The goal is a density of 5.39 g/cm³ for Sc3InN4 (P4/mmm), within 0.01 g/cm³, by adjusting the strain along [100] under uniaxial stress. The runs below were done with PET-MAD-S 1.6 in UPET. The set of settings is fixed at -2, -1, 0, +1 and +2 %, and runs outside that set are not possible.

A first run at 0 % comes out at 5.46 g/cm³. Here it helps to recall that stretching a crystal usually lowers its density. The value is currently too high, so the next run uses +1 % and gives 5.42 g/cm³.

Drawing a straight line through the last two points puts the target near +1.8 %. I used +2 %, the closest available setting, and got 5.39 g/cm³. That falls within the tolerance around the target, which ends the search.

Below is a summary of the runs discussed so far, listed in the order they were done.

| strain (%) | density (g/cm³) |
|---|---|
| 0 | 5.46 |
| 1 | 5.42 |
| 2 | 5.39 |